The task is to find, among 12 films that contain cadmium, one with an electron affinity of 3.5 eV ± 0.1 eV. Candidates are calculated one after another with AM05 in SIESTA 5.4.2.

The band gap of each candidate is known from earlier calculations and is listed in the table below.

```json
[
  {"candidate": "Cd3TeSeS(010)", "crystal structure": "Cm", "film": "6.5 Å", "band gap (eV)": 1.75},
  {"candidate": "MgCd2HgSe4(010)", "crystal structure": "Cm", "film": "10.7 Å", "band gap (eV)": 1.44},
  {"candidate": "Zn3Cd2S5(11-20)", "crystal structure": "R3m", "film": "3.9 Å", "band gap (eV)": 2.91},
  {"candidate": "CdSiP2(11-20)", "crystal structure": "–", "film": "8 Å, P at the surface", "band gap (eV)": 0.49},
  {"candidate": "Cd2Si2AsP3(11-20)", "crystal structure": "–", "film": "8 Å, As at the surface", "band gap (eV)": 0.48},
  {"candidate": "HgCdTe2(11-20)", "crystal structure": "–", "film": "7 Å, Te at the surface", "band gap (eV)": 1.30},
  {"candidate": "CdHgTeSe(11-20)", "crystal structure": "R3m", "film": "4.5 Å", "band gap (eV)": 1.80},
  {"candidate": "ZnCd2SeS2(11-20)", "crystal structure": "P3m1", "film": "8.3 Å", "band gap (eV)": 1.98},
  {"candidate": "Cd2Si2SbP3(11-20)", "crystal structure": "–", "film": "8 Å, Sb at the surface", "band gap (eV)": 0.40},
  {"candidate": "Cd2SeS(100)", "crystal structure": "Pmn2_1", "film": "4.3 Å", "band gap (eV)": 2.29},
  {"candidate": "Cd3Hg3Te2Se4(11-20)", "crystal structure": "–", "film": "7 Å, Se at the surface", "band gap (eV)": 0.97},
  {"candidate": "Cd3Hg3Te2S4(11-20)", "crystal structure": "–", "film": "7 Å, S at the surface", "band gap (eV)": 0.75}
]
```

The choice of candidates is guided by a trend seen in earlier results for films that contain cadmium: where the band gap is larger, the electron affinity is mostly smaller.

The first candidate is HgCdTe2(11-20), with an electron affinity of 3.8 eV. The value is too high, so the search turns to a larger band gap: Cd3TeSeS(010), at 1.75 eV, gives 3.8 eV. The result lies above the target, which points to a larger band gap. The next candidate is Cd2SeS(100), with 2.29 eV, and it gives 3.5 eV. This crystal is the one that was looked for, so the search ends here.